Target: a maximum zone-centre phonon frequency without LO shift of 440.14 cm⁻¹ for TaSi2 (Fddd), within 0.90 cm⁻¹. Variable: shear strain between [100] and [001]. Method: r2SCAN in the unnamed plane-wave code. The available settings are limited to 0, +2.25, +4.5 and +6.75 %.

The search begins at +2.25 %, with a result of 442.66 cm⁻¹. Above target, direction not yet known. A second run at 0 % yields 437.98 cm⁻¹. Result: no suitable setting. The target, 440.14 cm⁻¹, is bracketed by 0 % and +2.25 %, which are adjacent among the available settings. Neither is within tolerance. The nearest value, 437.98 cm⁻¹, comes from 0 %. Interpolating linearly gives about +1.0 %.